On the pressure required for a chosen band gap in VSe (Cmcm)

At which pressure does the band gap of VSe (Cmcm) come to 0.768 eV, within 0.010 eV? This question is addressed by mBJ calculations performed with VASP. The geometries used here were obtained from earlier relaxations with PBEsol. The settings considered here are limited to 0, 2, 4 and 8 GPa.

Starting at 4 GPa, we obtain 0.850 eV. With the result too high and only one point available, the trend cannot be inferred, so we also calculate at 0 GPa, obtaining 0.994 eV.

A straight line through the last two runs reaches the target at approximately 6.3 GPa. The nearest available setting, 8 GPa, gives 0.766 eV. As this matches 0.768 eV within the tolerance, the procedure is complete after three runs.